Matching a required ionisation energy within films with (100) faces

The aim is to find which of 10 films with (100) faces has an ionisation energy of 3.47 eV, to within 0.07 eV. The ionisation energy is calculated for one candidate at a time with PBE in VASP 6.6.1. For reference, the table below lists the band gap of every candidate from previous calculations.

\begin{tabular}{lrrr}
\hline
candidate & crystal structure & film & band gap (eV) \\
\hline
Mg3ZnO4(100) & I4/mmm & 10.7 Å & 2.269 \\
AlGaO3(100) & C2/m & 11.9 Å & 3.074 \\
In2SeS2(100) & C2 & 4.9 Å & 0.756 \\
ZrO2(100) & P4\_2/nmc & 5.4 Å & 2.625 \\
Si3Ge(100) & C2 & 6.8 Å, H-capped & 0.600 \\
Sr2TiSnO6(100) & P4/mbm & 5.7 Å & 2.534 \\
NaZnSb(100) & P4/nmm & 8.9 Å & 0.158 \\
Ag2S(100) & Cmcm & 6.9 Å & 1.422 \\
TiSnAs2Te2(100) & Imm2 & 3.6 Å & 0.631 \\
LaAlO3(100) & I4/mcm & 10.8 Å & 3.759 \\
\hline
\end{tabular}

In earlier results for films with (100) faces, those with a larger band gap have mostly had a higher ionisation energy. This trend, which holds for films with (100) faces, is used to guide the choice.

1. LaAlO3(100) is tried first and gives 6.14 eV.
2. This is too high, so a crystal with a smaller band gap is tried next: TiSnAs2Te2(100), whose band gap is 0.631 eV. It gives 4.90 eV.
3. Since this lies above the target, the next candidate is NaZnSb(100), with a smaller band gap of 0.158 eV. It gives 3.46 eV.

With this result the crystal sought has been found, and the search ends.